Which pressure yields a lattice parameter a of 6.63 Å (within 0.01 Å) for Mn3FeGe4 (R3)? We answer with PBE calculations in VASP. Only 0, 2, 4 and 6 GPa are available as settings for the runs.

We start at 0 GPa and obtain 6.71 Å.

The current result is too high. We use the fact that pressure usually shortens the lattice parameters and choose 2 GPa as the next setting. This run gives 6.68 Å.

A linear estimate puts the target at about 5.3 GPa. The closest available setting is 6 GPa, which yields 6.63 Å.

That is close enough to the target 6.63 Å, and the search ends. It takes three runs in total.